The search concerns LaYCo4Au4As4 (Pm) and asks which strain along [100] under uniaxial stress brings its maximum atomic spin moment to 0.500 μB, within 0.007 μB. The answer is obtained from PBEsol calculations in VASP 6.6.1. Calculations are available only at -1, 0, +1 and +2 %.

Starting at 0 %, the calculation gives 0.481 μB. The value is too low, and one run alone does not indicate the direction of change. A second run at +2 % is therefore made, giving 0.529 μB.

The last two results, joined by a straight line, point to about +0.8 %. The nearest available setting is used, at +1 %, and gives 0.517 μB. Although 0.500 μB lies between the results for 0 % and +1 %, which are adjacent among the available settings, both results lie outside the tolerance. The best available setting is therefore +1 %, with 0.517 μB. Linear interpolation between the two gives approximately +0.5 % as the point where the target would be met.